Here I try to find, out of 12 crystals of four elements, one whose mean nearest-neighbour distance is 1.9092 Å within 0.0300 Å. Each candidate is calculated separately with PBE in CP2K.

Below, the candidates are listed with their known mean atomic mass.

| candidate | structure | mean atomic mass (u) |
|---|---|---|
| CoPdPt2Si8 | R-3m | 65.0 |
| CaHfCu7Hg3 | Pm | 105.4 |
| Zn4Cu2AuPt | Pmmm | 97.6 |
| Li2Nb2PbO7 | I4/mmm | 43.2 |
| ScTaSn2O6 | P4/mmm | 55.9 |
| SrSn2PbO6 | P4/mmm | 62.8 |
| La2ScAlO6 | P-6m2 | 44.6 |
| Hf2TiGeO8 | P1 | 50.5 |
| SiGeS3O | P1 | 35.5 |
| ZrHf2SnS8 | C2/m | 68.6 |
| HfSeSN2 | I-4m2 | 63.5 |
| ZrTaCN | P3m1 | 74.5 |

In earlier results for crystals of four elements, the mean nearest-neighbour distance mostly rises with the mean atomic mass, so a higher mean atomic mass points to a larger mean nearest-neighbour distance. I picked candidates on that basis. Starting with ZrHf2SnS8, I obtain a mean nearest-neighbour distance of 2.5653 Å. To bring the value down, I pick SiGeS3O, with a lower mean atomic mass (35.5 u), and get 1.9292 Å. So this crystal is the one I was looking for, found after two runs.